Screening crystals of space group P4_2/m for a target lattice parameter a

This example shows how to search 9 crystals of space group P4_2/m for a lattice parameter a of 5.788 Å, to within 0.004 Å, by calculating the lattice parameter a of one candidate at a time with PBE+U in VASP 6.6.1. We can make use of the mean atomic mass, which is known for every candidate and given in this table.

| candidate | mean atomic mass (u) |
|---|---|
| Rb2Cr4O9 | 34.86 |
| Cs2V4O9 | 40.91 |
| Cs2Cr4O9 | 41.19 |
| YFeF6 | 32.34 |
| Rb2Mn4O9 | 35.65 |
| K2Cr4O9 | 28.68 |
| FeOF | 30.28 |
| K2Mn4O9 | 29.46 |
| Rb2V4O9 | 34.58 |

For crystals of space group P4_2/m, earlier results suggest that the lattice parameter a is mostly larger where the mean atomic mass is higher. This is our guide in choosing the next candidate.

The first candidate is Rb2Mn4O9. Its lattice parameter a comes out as 5.836 Å. Too high. Following the rule of thumb, we move to a lower mean atomic mass and try Rb2Cr4O9 (34.86 u), which gives 5.820 Å. A straight line through the last two results puts the target at a mean atomic mass of about 33.28 u. Of the crystals left, YFeF6 comes nearest, with 32.34 u, and it gives 4.913 Å. If we draw a straight line through the last two results, the target falls at a mean atomic mass of roughly 34.77 u. The closest remaining candidate is Rb2V4O9 (34.58 u), which gives 5.789 Å. This is close enough, so this crystal is our answer after four runs.